The formation energy of crystals that contain aluminium and the search for a target value

We search 12 crystals that contain aluminium for a formation energy of −2.9759 eV/atom, within 0.1000 eV/atom, and calculate the formation energy for one candidate at a time with r2SCAN in GPAW. The following table shows the mean nearest-neighbour distance of the candidates, which earlier calculations provide.

```json
[
  {"candidate": "AlAgO2", "structure": "Pna2_1", "mean nearest-neighbour distance (Å)": 1.910},
  {"candidate": "SrAl2B2O7", "structure": "R32", "mean nearest-neighbour distance (Å)": 1.548},
  {"candidate": "Al3GaSbAs3", "structure": "Amm2", "mean nearest-neighbour distance (Å)": 2.488},
  {"candidate": "Zr10AlGaPb6", "structure": "P-31m", "mean nearest-neighbour distance (Å)": 2.890},
  {"candidate": "Al3Ge2", "structure": "P4/mbm", "mean nearest-neighbour distance (Å)": 2.685},
  {"candidate": "Mn2AlCo", "structure": "F-43m", "mean nearest-neighbour distance (Å)": 2.563},
  {"candidate": "Al2AsP", "structure": "Cm", "mean nearest-neighbour distance (Å)": 2.395},
  {"candidate": "LiAlO2", "structure": "P6_3/mmc", "mean nearest-neighbour distance (Å)": 1.811},
  {"candidate": "Al2GaInSb4", "structure": "Cm", "mean nearest-neighbour distance (Å)": 2.677},
  {"candidate": "TaAlSe4", "structure": "I4_1md", "mean nearest-neighbour distance (Å)": 2.503},
  {"candidate": "AlBAsN", "structure": "R3m", "mean nearest-neighbour distance (Å)": 1.796},
  {"candidate": "Al5W3", "structure": "Pmmm", "mean nearest-neighbour distance (Å)": 2.669}
]
```

Among crystals that contain aluminium, a larger mean nearest-neighbour distance mostly goes with a higher formation energy, according to earlier results. This guides which candidate I pick next.

We begin the search with Al5W3. Its formation energy comes out as 0.0104 eV/atom.

With the result above the target, we turn to a smaller mean nearest-neighbour distance. The candidate SrAl2B2O7 has a mean nearest-neighbour distance of 1.548 Å and gives −3.0437 eV/atom.

This matches −2.9759 eV/atom within the tolerance, so the search ends here after two runs.